The task is to find which of 12 crystals that contain selenium has a band gap of 0.328 eV, within 0.040 eV. The band gap is calculated for one candidate at a time with r2SCAN+D4 in VASP. The crystal structures were relaxed beforehand with PBE+D3(BJ). The candidates and their known values of the mean atomic mass are listed below.

```
candidate,structure,mean atomic mass (u)
Bi2Sb2Se5S,Pm,108.84
BiSe,P-3m1,143.98
Al3GaIn4Se4S4,Pm,65.88
Al4TeSe2S,R3m,53.19
In4TeSe2S,R3m,97.11
GaTlTeSe,P-6m2,120.17
InSb3Se3S3,R3m,81.32
Bi2Sb6Te6Se5S,Pm,117.05
GaIn3TeSe3,P3m1,97.34
AlAgSeO,Pmm2,57.46
Ga2In2Se3S,P3m1,79.76
Sb8Te3Se9,Pm,103.38
```

Previous results for crystals that contain selenium point to an opposing tendency, namely that a higher mean atomic mass mostly accompanies a smaller band gap. This informs the choice.

For GaIn3TeSe3, the first candidate, the calculation gave 0.468 eV. As the value is too high, the search moved to a higher mean atomic mass, choosing Sb8Te3Se9 (103.38 u). The calculation gave 0.661 eV. The result for Sb8Te3Se9 moved away from the target, contrary to the rule of thumb. The mean atomic mass is evidently not the sole factor. The search continues. As the value is too high, the search moved to a higher mean atomic mass, choosing GaTlTeSe (120.17 u). The calculation gave 0.000 eV. A linear estimate from the last two results placed the target at a mean atomic mass of about 111.84 u. The nearest candidate left was Bi2Sb2Se5S (108.84 u), which gave 0.313 eV. This identifies the crystal in question, and no further candidates were examined.